## Matching a target volume per atom within crystals of three elements

Sought is a crystal among 10 crystals of three elements whose volume per atom lies within 0.5 Å³ of 24.1 Å³. Calculations use rVV10 in VASP, one candidate after another.

Known in advance is the mean atomic mass of every candidate:

```
candidate  structure  mean atomic mass (u)
SnTeS         P4_2mc                  92.8
PdSe2O5         C2/c                  43.0
SrSnO2        Cmc2_1                  59.6
H3C3S         P2_1/c                  10.2
NbWTe4         P-6m2                 131.2
NbVP2           Imm2                  51.4
WTeSe          P-3m1                 130.1
TiTeS           P3m1                  69.2
InAuO2        P4/mmm                  85.9
LiAlS2         I-42d                  24.5
```

Since earlier results for crystals of three elements mostly pair a higher mean atomic mass with a larger volume per atom, this trend directs the search. Candidate one, InAuO2, has a volume per atom of 15.5 Å³. Below the target: a higher mean atomic mass is needed, and NbWTe4, at 131.2 u, gives 27.5 Å³. Next comes WTeSe, whose mean atomic mass of 130.1 u is nearest to 118.4 u, where a straight line through the last two results reaches the target. It gives 24.1 Å³. Since this result meets the target within the tolerance, this crystal is the answer.